To identify which of 10 crystals that contain zinc has a band gap of 0.554 eV, within 0.100 eV, candidates are calculated singly with r2SCAN in VASP.

Each candidate is listed below with its mean atomic mass, which is already known.

```
candidate,mean atomic mass (u)
Zn2BeS3 (P3m1),39.33
Li6ZnS4 (P6_3mc),21.39
Mg3Zn3Cd2S8 (Cmm2),46.90
MgZn2S3 (Cc),41.87
ZnAu (P4/nmm),131.18
ZnAu2SnTe4 (I-42m),136.05
ScZn2Al2InO8 (C2/m),33.75
Zn6P3IBr2 (P31m),64.33
Zn2CdO3 (Cm),48.53
ZnSnN2 (R3m),53.03
```

The choice of candidates follows a trend seen in earlier results for crystals that contain zinc, where a higher mean atomic mass mostly goes with a smaller band gap.

The calculation for Zn2BeS3, chosen first, gives a band gap of 3.404 eV. The value lies above the target, so ZnAu, whose mean atomic mass is higher at 131.18 u, is calculated next. It gives 0.000 eV. Since the value falls short of the target, a crystal with a lower mean atomic mass is chosen next. This is Zn6P3IBr2, at 64.33 u, which gives 0.593 eV. The result agrees with the target of 0.554 eV within the tolerance. The search ends with this crystal.